Using FLEUR with PBEsol, we go through 13 films with (100) faces, one at a time, to find a maximum atomic spin moment of 2.94 μB within 0.10 μB. The geometries used here come from an earlier relaxation with PBE. From earlier calculations we already know the density of states near the Fermi level of each candidate:

| candidate | crystal structure | film | DOS within 0.2 eV of the Fermi level (states/eV per atom) |
|---|---|---|---|
| Fe2Ni2Pt(100) | – | 7 Å, Pt at the surface | 1.113 |
| AlCo2Ni(100) | I4/mmm | 7.1 Å | 1.368 |
| MnNi3Pt(100) | – | 8 Å, Mn at the surface | 1.199 |
| Ta3V2W5(100) | – | 8 Å, V at the surface | 1.196 |
| Fe2Ni3(100) | – | 7 Å, Ni at the surface | 1.135 |
| NiPt2Mo(100) | – | 9 Å, Ni at the surface | 1.169 |
| FeNi6(100) | C2/m | 4.1 Å | 1.540 |
| Ni2Pt(100) | Immm | 6.7 Å | 1.644 |
| Ni3Pd2(100) | C2/m | 11.2 Å | 1.710 |
| MnFeNi2(100) | I-4m2 | 7.1 Å | 1.047 |
| Ni3AuPt(100) | – | 8 Å, Au at the surface | 1.612 |
| Ni3Pt2(100) | – | 8 Å, Pt at the surface | 1.700 |
| Co2NiIr(100) | – | 10 Å, Co at the surface | 1.304 |

In earlier results for films with (100) faces, density of states near the Fermi level and maximum atomic spin moment mostly move in opposite directions: a higher density of states near the Fermi level tends to mean a smaller maximum atomic spin moment.

First up is Co2NiIr(100). Its maximum atomic spin moment is 2.00 μB.

Too low. We move to Fe2Ni2Pt(100), whose density of states near the Fermi level is lower at 1.113 states/eV per atom, and get 2.90 μB.

That meets the target of 2.94 μB, and this crystal is the one we were after.